Matching a required mean nearest-neighbour distance among crystals of space group P4/mmm

Goal: a mean nearest-neighbour distance of 2.4772 Å, within 0.0300 Å, among 12 crystals of space group P4/mmm. Candidates are run singly with PBEsol in GPAW 26.7.0.

Mean atomic mass is already known for each candidate:

| candidate | mean atomic mass (u) |
|---|---|
| TlAuBi2 | 205 |
| LaYSc2O6 | 41 |
| Ba2TiSnO6 | 54 |
| ZrAl | 59 |
| Al2Ru | 52 |
| LuIn2Ge | 119 |
| TiCu9Pt2 | 84 |
| Al4CoRh | 45 |
| TaNbP8 | 52 |
| Al2CuIr | 77 |
| LaTi2S4I | 61 |
| TiRu2Mo | 86 |

In earlier results for crystals of space group P4/mmm, the mean atomic mass and the mean nearest-neighbour distance mostly rise together. A candidate with a higher mean atomic mass is therefore expected to have a larger mean nearest-neighbour distance.

First run: Al2CuIr, giving 2.5706 Å. The value is too high. LaTi2S4I, whose mean atomic mass is lower at 61 u, gives 2.4710 Å. The result lies within the tolerance, so the search stops at this crystal.